At which share of P replaced by Sb does ZnSnP2 (I-42d) reach a volume per atom of 23.3 Å³, to within 0.4 Å³? This is settled by LDA calculations run in CP2K. Runs can be done at 0, 25, 50, 75 and 100 % only.

At 0 %, the first calculation returns 21.6 Å³. With the starting run at the edge of the range and its value too low, all remaining candidates lie on one side. Result for 50 %: 25.5 Å³. Fitting a straight line to the last pair of runs points to about 22 %. At 25 %, the nearest setting on offer, the result is 23.5 Å³. Close enough to 23.3 Å³. Done after three runs.